To locate the biaxial strain in the (0001) plane giving a density of 3.47 g/cm³ (within 0.01 g/cm³) for LiAlO2 (R-3m), a series of rigid-ion Morse calculations was run in LAMMPS. The grid of settings comprised -1, -0.5, 0, +0.5 and +1 % only.

At 0 %, the initial calculation yielded 3.44 g/cm³. The value obtained so far was too low. Since stretching a crystal usually lowers its density, the next run used -0.5 %, which gave 3.47 g/cm³. The value was within the tolerance, and the search was complete after two runs.